The aim here is to find the pressure for which SnS (GeS type) has a density of 5.77 g/cm³, to within 0.04 g/cm³. Calculations were carried out with the unnamed plane-wave code at the PBEsol level. Runs are available at -1, 0, 0.9, 2.1, 4.5, 9, 15, 22.5 and 30 GPa and at no other settings.

The initial setting of 0 GPa results in 5.65 g/cm³. Given that pressure raises the density, and that the value found so far is too low, the search continues at 4.5 GPa. The result there is 6.10 g/cm³. A straight line through the last two runs reaches the target at about 1.20 GPa. The nearest available setting is 0.9 GPa, which gives 5.75 g/cm³. As this falls within the tolerance, the search stops, having taken three runs in total.